# Finding the pressure that gives MgZnO2 (P3m1) a chosen density

I looked for the pressure at which the density of MgZnO2 (P3m1) reaches 4.401 g/cm³, within 0.030 g/cm³, by calculating it with PET-OMAD-S in UPET 0.3.1. Only 0, 4, 8 and 16 GPa can be used as settings.

Starting at 0 GPa, I obtain 4.260 g/cm³. At this point the result was too low. It is known that pressure raises the density, so the next run used 4 GPa and gave 4.388 g/cm³. That is close enough to the target of 4.401 g/cm³, and no further runs were needed.